Finding the thickness of a film with (10-10) faces that gives GaAs (wurtzite) the wanted band gap

We look for the thickness of a film with (10-10) faces at which GaAs (wurtzite) has a band gap of 1.7 eV, within 0.1 eV, and run PBEsol calculations in GPAW to find it. Only 3.5, 6.9, 10.4 and 13.9 Å are available as settings for the runs.

We begin with 6.9 Å, which gives 1.1 eV.

The result falls short, and a single run does not tell us which way to move. A run at 10.4 Å gives 1.0 eV.

Since that step goes the wrong way, we try 3.5 Å, on the other side, which gives 1.7 eV.

With this result inside the tolerance, the search is complete.